Here the search runs over 11 crystals that contain sulfur: the aim is a band gap of 1.29 eV, within 0.06 eV, and each candidate is calculated on its own with HSE06@PBE in GPAW 26.7.0. The crystal structures had already been relaxed with PBE+D3(BJ) before these calculations were made.

The table below gives the mean atomic mass, already known, for each of the candidates.

| candidate | structure | mean atomic mass (u) |
|---|---|---|
| Hf3TeSe2S3 | P31m | 101.9 |
| Sb4SeS3I4 | Pm | 97.5 |
| Pt2SnS6 | P-31m | 77.9 |
| YInSe2S | R3m | 78.7 |
| LaBiS2O | P4/nmm | 85.6 |
| SiSeS | Pban | 46.4 |
| SbSI | P2_1/m | 93.6 |
| Sb4Se3S3 | Pmc2_1 | 82.0 |
| SiS2 | CdI2 type | 30.7 |
| PtS2 | P6_3mc | 86.4 |
| AsPS3 | P2_1/c | 40.4 |

Earlier results for crystals that contain sulfur show that those with a higher mean atomic mass mostly have a smaller band gap, which helps to guide the choice.

1. The first candidate is AsPS3, with a band gap of 2.48 eV.
2. That is too high, so the next candidate should have a higher mean atomic mass: LaBiS2O, with 85.6 u. It gives 1.27 eV.

With that result, the search has found its crystal, after two runs.